Calculations with WC in SIESTA were used to find the biaxial strain in the (0001) plane giving ZrHfSeC (R3m) a strain normal to the plane of -0.71 %, within 0.20 %. The set of settings was fixed in advance at -2.4, -1.2, +1.2 and +2.4 %, so runs could be made at these values only.

The run at -1.2 % came first and gave 0.84 %. The next setting, +2.4 %, was chosen on the side indicated by the fact that a crystal that is stretched in a plane usually gets thinner across it, as the value so far was too high. It gave -1.63 %. A linear estimate from the last two runs put the target at about +1.1 %. The run was made at +1.2 %, the nearest available, and gave -0.83 %. The result fell within the tolerance, and no further runs were needed.